Tuning the in-plane stress of MgZnO2 (Cmmm) by biaxial strain in the (001) plane

At which biaxial strain in the (001) plane does MgZnO2 (Cmmm) have an in-plane stress of 1.74 GPa, within 0.20 GPa? To be answered by PBE+D3 calculations in SIESTA. Runs are available only at -1.6, -0.8, +0.8 and +1.6 %.

The first calculation, at -0.8 %, gives -0.95 GPa.

+1.6 % was chosen next because more stretching needs more tensile stress and the value so far is too low. It gives 1.80 GPa.

The result is close enough to 1.74 GPa. Search ends.

Interpolation between the bracketing runs gives about +1.548 % for 1.74 GPa.